### Identifying a crystal with a specified density of states near the Fermi level among crystals that contain titanium

We sought the crystal among 9 crystals that contain titanium whose density of states near the Fermi level is 0.57 states/eV per atom, within 0.02 states/eV per atom. The density of states near the Fermi level was calculated for one candidate at a time with PBE in SIESTA 5.4.2. Previous calculations give the mean nearest-neighbour distance of all candidates. They are summarised in the table that follows.

\begin{tabular}{lr}
\hline
candidate & mean nearest-neighbour distance (Å) \\
\hline
MgTi (CsCl type) & 2.91 \\
Ti3Mo4 (C2/m) & 2.69 \\
TiTaGe4 (F222) & 2.66 \\
TiMo2 (I4/mmm) & 2.71 \\
Ti2TaRuSi4 (Pmmm) & 2.54 \\
Ti3WSi2Ge2 (Pmm2) & 2.66 \\
Ti2Mo2C3 (R3m) & 2.13 \\
ScTiSb2O6 (Pmm2) & 1.99 \\
TiW4 (Fmmm) & 2.75 \\
\hline
\end{tabular}

The search is guided by a trend seen in earlier results for crystals that contain titanium. In these, a larger mean nearest-neighbour distance is mostly accompanied by a higher density of states near the Fermi level.

1. Ti3Mo4 was calculated first and gave a density of states near the Fermi level of 1.14 states/eV per atom.
2. The value was too high. The next candidate, ScTiSb2O6, has a smaller mean nearest-neighbour distance of 1.99 Å, and it gave 0.29 states/eV per atom.
3. A straight line through the last two results puts the target at a mean nearest-neighbour distance of about 2.22 Å. Of the remaining candidates, Ti2Mo2C3 comes nearest, at 2.13 Å, and it gave 0.57 states/eV per atom.

It is therefore the crystal that was looked for. The search required three runs.